Using PBE in Quantum ESPRESSO, we calculate the mean nearest-neighbour distance of NaF (rock salt) at several values of the share of F replaced by Br until it reaches 2.63 Å, within 0.03 Å. Here the available settings are 0, 25, 50, 75 and 100 %, and results exist for no others.

Starting at 75 %, the result is 2.92 Å. Since the result is too high and a single point gives no direction, a second run at 100 % is needed. It yields 3.02 Å. A straight line through the last two runs reaches the target at about 3 %. The nearest available setting is 0 %, which gives 2.36 Å.

Taking the last two runs as points on a straight line puts the target at roughly 41 %. Running at 50 %, as near to that as the settings allow, gives 2.76 Å. The linear estimate from the last two runs is about 34 %, so the next run is at the nearest available setting, 25 %. It gives 2.61 Å. This meets the target of 2.63 Å within the tolerance, which ends the search.